9 crystals that contain magnesium. Looking for a band gap of 3.8 eV (within 0.1 eV). One calculation per candidate, RPBE in Quantum ESPRESSO. Before these runs, all structures were relaxed with r2SCAN. Table of candidates with their known mean atomic mass:

| candidate | mean atomic mass (u) |
|---|---|
| MgSe (zinc blende) | 51.6 |
| MgZn2 (cubic Laves) | 51.7 |
| MgHgSe2 (P6_3mc) | 95.7 |
| Mg3ZnO4 (Cmmm) | 25.3 |
| Mg2Zn3Cd3O8 (Pm) | 44.4 |
| Mg2SiSnN4 (C2) | 31.4 |
| Mg10InTl (C2) | 46.9 |
| MgO (P4_2/mnm) | 20.2 |
| MgTi2O4 (spinel) | 26.3 |

Earlier results on crystals that contain magnesium: as the mean atomic mass rises, the band gap mostly falls. A higher mean atomic mass usually means a smaller band gap. This guides which candidate to try.

First calculation, Mg2SiSnN4: 2.3 eV. Under target, so lower mean atomic mass next. Candidate MgO, mean atomic mass 20.2 u. Result: 3.8 eV. So this crystal meets the target of 3.8 eV. Search finished after two runs.